The task is to find, among 13 crystals that contain titanium, one whose Debye temperature is 507.4 K, within 20.0 K. I calculate candidates one by one with PBEsol in CP2K 2026.2.

The mean atomic mass is known for all candidates, as listed below.

| candidate | mean atomic mass (u) |
|---|---|
| HfTiSe2S2 (C2) | 74.74 |
| TiTc (CsCl type) | 72.43 |
| KLaTi2O6 (Fm-3m) | 36.97 |
| Sr2TiPbO6 (P4/mmm) | 52.63 |
| TiAlPt2 (P4/mmm) | 116.25 |
| HfTiSe4 (Pc) | 90.37 |
| TiSiO4 (F-43m) | 23.32 |
| SrTiO3 (cubic perovskite) | 36.70 |
| BaTiO3 (cubic perovskite) | 46.64 |
| Sr2TiIrO6 (I4/m) | 51.13 |
| TiAl3 (Cu3Au type) | 32.20 |
| TiGaNi2 (Heusler) | 58.74 |
| Ti2TaVSi4 (Pmmm) | 55.00 |

For crystals that contain titanium, earlier results show the Debye temperature mostly falling as the mean atomic mass rises. I use this to pick the next candidate. The first candidate is SrTiO3, with a Debye temperature of 695.5 K. Since the result lies above the target, I pick TiTc, whose mean atomic mass is higher at 72.43 u. It gives 424.1 K. A straight line through the last two results puts the target at a mean atomic mass of about 61.46 u. Of the crystals left, TiGaNi2 comes nearest (58.74 u), and it gives 395.3 K. TiGaNi2 goes the wrong way, contrary to the rule of thumb. The mean atomic mass alone does not decide the result. Since the result lies below the target, I pick KLaTi2O6, whose mean atomic mass is lower at 36.97 u. It gives 685.0 K. The linear estimate from the last two results points to a mean atomic mass of about 50.32 u. Sr2TiIrO6 is nearest among those left, with 51.13 u, and comes out at 514.6 K. It falls within the tolerance, so this crystal is the one, found after five runs.